This page records a search for the isotropic strain at which the pressure of Rh (fcc) comes to -21 GPa, with a tolerance of 1 GPa. All runs use PBEsol in the unnamed plane-wave code. The set of possible runs is fixed: -3, -2.5, -2, -1.5, -1, -0.5, +0.5, +1, +1.5, +2, +2.5 and +3 %.

Starting at -2 %, the result is 21 GPa. The value so far is too high. Since compressing the lattice raises the pressure, the next run moves to +0.5 %, which gives -4 GPa. The linear estimate based on the last two results is about +2.20 %, so the next run is at +2 %, the nearest available setting. It gives -15 GPa. A linear estimate from the last two runs gives about +2.82 %. The nearest setting we can use is +3 %, and it yields -21 GPa. The result lies within the tolerance, which ends the search after four runs.

The table below lists every run described above, in the order they were carried out.

| strain (%) | pressure (GPa) |
|---|---|
| -2 | 21 |
| 0.5 | -4 |
| 2 | -15 |
| 3 | -21 |